Among 12 crystals of space group P3m1, we search for one with a density of 4.33 g/cm³, within 0.10 g/cm³. Candidates are calculated one at a time with optB88-vdW in CP2K.

The candidates, with their known mean atomic mass:

```
candidate    mean atomic mass (u)
Al3Ga2InSb6                  88.8
TaVMo                       109.3
WMoSe2S2                     83.6
ZnPbS2                       84.2
TiSnSeS3                     57.0
AlGaSbAs                     73.3
SnAsF                        70.9
CdI2                        122.1
In6SbP5                      80.5
Zr2TeSeS2                    75.5
AlAgNF                       42.0
HgCdSe2                     117.7
```

For crystals of space group P3m1, earlier results show mean atomic masses and densities rising together in most cases, and the choice of candidates follows this.

1. The density of ZnPbS2, the first candidate, comes out as 5.12 g/cm³.
2. Too high, so we move to a lower mean atomic mass: Zr2TeSeS2, with 75.5 u, gives 4.89 g/cm³.
3. By a straight line through the two latest results, the target lies near a mean atomic mass of 54.3 u. TiSnSeS3, at 57.0 u, is nearest and gives 4.31 g/cm³.

The result meets the target of 4.33 g/cm³ within tolerance, and the search ends with this crystal after three runs.